**Candidates for a target ionisation energy among sheets that contain aluminium**

Candidates: 9 sheets that contain aluminium. The ionisation energy of each is calculated in turn with HSE06 in VASP 6.6.1 until one reaches 5.0 eV within 0.1 eV. Before these calculations, all structures had been relaxed with PBEsol.

For each candidate, band gap is already available from earlier calculations:

```
candidate,band gap (eV)
AlBP2,2.3
AlB2N3,4.8
Al2PN,1.8
AlB3N4,5.1
CrAlBr6,3.3
AlN,4.0
Al3BN4,4.1
AlBN2,4.5
Al4PN3,2.6
```

For sheets that contain aluminium, earlier results show that those with a larger band gap mostly have a higher ionisation energy. The next candidate is chosen on this basis.

The search starts with CrAlBr6, which gives 7.7 eV. The result is above the target, so the next candidate has a smaller band gap: Al2PN, at 1.8 eV. It gives 5.1 eV. This is the crystal sought, and the search ends.